The aim here is to find, among 16 crystals that contain iron, one with a volume per atom of 11.94 Å³ to within 0.10 Å³. Each candidate gets its own MACE-MPA-0 calculation in MACE 0.3.16, one after the other. For guidance we have the mean atomic mass of all candidates, as follows:

\begin{tabular}{lr}
\hline
candidate & mean atomic mass (u) \\
\hline
FeCu (I4\_1/amd) & 59.70 \\
BaCaNbFeO6 (F-43m) & 42.22 \\
AlInFe2Co4 (R-3m) & 61.15 \\
FeSb3 (Im-3) & 105.28 \\
Fe3CoB4 (Pm) & 33.71 \\
FeAl2O4 (spinel) & 24.83 \\
MnFe2 (C2/m) & 55.54 \\
Fe4Co4N (I4/mmm) & 52.57 \\
FeNi4Cu2Pt (P4mm) & 76.60 \\
MnFeCo6Ni6Pt2 (I-42m) & 75.42 \\
Fe2Pt (C2/m) & 102.26 \\
Fe3Co2Ni7 (Pmm2) & 58.02 \\
CrFeNiPt (Pmm2) & 90.40 \\
Mn2Fe3 (C2/m) & 55.48 \\
MnFe3Ni4 (I4/mmm) & 57.16 \\
FeCo (Cmmm) & 57.39 \\
\hline
\end{tabular}

Previous calculations on crystals that contain iron show a pattern: where the mean atomic mass is higher, the volume per atom is mostly larger as well. This steers our choice.

The first candidate is MnFe3Ni4, and it gives 11.45 Å³.

To bring the value up to the target, we chose a crystal with a higher mean atomic mass, namely FeCu at 59.70 u. The result is 11.93 Å³.

That matches the target of 11.94 Å³, so this crystal is our answer and the search is done.